**The biaxial strain in its plane required for a prescribed density of states near the Fermi level in Nb2ReMoSeS7 (single layer)**

The aim is to find the biaxial strain in its plane at which the density of states near the Fermi level of Nb2ReMoSeS7 (single layer) equals 0.239 states/eV per atom to within 0.008 states/eV per atom. I use PBEsol calculations carried out with GPAW. For this question I was limited to -1.5, 0, +1.5 and +3 %.

A first calculation at 0 % results in 0.330 states/eV per atom.

This is too high, and a single run does not show which direction to take, so I run a second calculation at +3 %. It gives 0.234 states/eV per atom.

This matches the target of 0.239 states/eV per atom within the tolerance, so I stopped the search after two runs.